To find a crystal with an ionisation energy of 5.87 eV, within 0.10 eV, candidates from a set of 13 films with (0001) faces are calculated one by one. The calculations use r2SCAN in VASP. All crystal structures in this set come from an earlier relaxation with PBE.

Previous calculations provide the band gap of each candidate. They are summarised in the table below.

| candidate | crystal structure | film | band gap (eV) |
|---|---|---|---|
| Y2O3(0001) | P-3m1 | 17.7 Å | 4.8 |
| GeO2(0001) | P3_221 | 7.7 Å | 3.1 |
| MgSiO3(0001) | R-3 | 9.2 Å | 4.7 |
| AlGaO3(0001) | R-3 | 17.9 Å | 4.2 |
| Ge4H(0001) | – | 13 Å, H-capped, H at the surface | 0.2 |
| MgO(0001) | P6_3/mmc | 6.3 Å | 3.9 |
| SiO2(0001) | P3_121 | 5.5 Å | 3.9 |
| Lu2O3(0001) | P-3m1 | 11.5 Å | 4.5 |
| Ge15Sb2N18(0001) | – | 8 Å, Sb at the surface | 0.9 |
| Te(0001) | P3_121 | 6.0 Å | 0.5 |
| Ge15P2N18(0001) | – | 8 Å, P at the surface | 1.3 |
| Ge3N4(0001) | – | 8 Å, N at the surface | 1.0 |
| Ge3Br(0001) | – | 10 Å, H-capped, Br at the surface | 0.2 |

For films with (0001) faces, the band gap and the ionisation energy have mostly risen together in earlier results. Those with a larger band gap tend to have a higher ionisation energy, and this guides the choice. Y2O3(0001) is calculated first, with a result of 6.60 eV. That is above the target. The next candidate therefore has a smaller band gap: MgO(0001), at 3.9 eV, which gives 5.83 eV. This crystal meets the target of 5.87 eV, which ends the search.